Goal: which of 9 films with (001) faces has an ionisation energy of 4.56 eV, within 0.07 eV? Ionisation energy calculated one candidate at a time, with RPBE in VASP 6.6.1. Structures were relaxed beforehand with a different method, PBE.

Band gap of the candidates, from earlier calculations:

| candidate | crystal structure | film | band gap (eV) |
|---|---|---|---|
| SrMoO4(001) | I4_1/a | 12.2 Å | 3.651 |
| KSeClO3(001) | – | 7 Å, Se at the surface | 1.135 |
| BiAsO4(001) | I4_1/a | 8.9 Å | 2.563 |
| SnF2(001) | P4_12_12 | 6.4 Å | 2.914 |
| PbTe(001) | rock salt | 13.1 Å | 1.204 |
| KClO4(001) | – | 7 Å, O at the surface | 5.484 |
| SiGeO4(001) | P2/c | 4.7 Å | 3.619 |
| KSClO3(001) | – | 7 Å, S at the surface | 2.193 |
| AgCl(001) | rock salt | 11.2 Å | 1.280 |

For films with (001) faces, a larger band gap mostly goes with a higher ionisation energy. That is from earlier results. We use it to pick the next candidate. SiGeO4(001) first. Result: 7.73 eV. Too high. Next comes PbTe(001), whose band gap is smaller at 1.204 eV. Its result is 4.54 eV. PbTe(001) meets the target with 4.54 eV. Done after two runs.